# Selection of crystals of three elements by effective electron mass

The task is to identify which of 11 crystals of three elements has an effective electron mass of 1.51 mₑ, within 0.02 mₑ. The effective electron mass is calculated for one candidate at a time with optB88-vdW in SIESTA 5.4.2. The calculations were performed on structures that had been relaxed beforehand with PBE.

The following table summarises the minimum direct gap of the candidates, taken from earlier calculations.

```
candidate  structure  minimum direct gap (eV)
Al3InO6           R3                     3.62
Ti3Bi4O12       C2/m                     2.38
LiGaS2           R3m                     0.63
Ta3Al3N8        R-3m                     1.58
Al5GaN6         P31m                     3.82
SiGeO4            C2                     4.13
GaInP2          P3m1                     0.58
Sc4InN5         C2/m                     1.39
HfSiC2          P3m1                     0.98
Al3P3N8         R-3m                     0.59
AlIn4N5         R-3m                     0.44
```

Previous results for crystals of three elements suggest that a larger minimum direct gap is mostly accompanied by a larger effective electron mass. The next candidate is chosen on this basis. The search begins with HfSiC2. Its effective electron mass is calculated as 0.61 mₑ. To raise the result, the next crystal has a larger minimum direct gap: SiGeO4, at 4.13 eV. Its calculation gives 1.50 mₑ. The search is therefore complete, with this crystal as the result after two runs.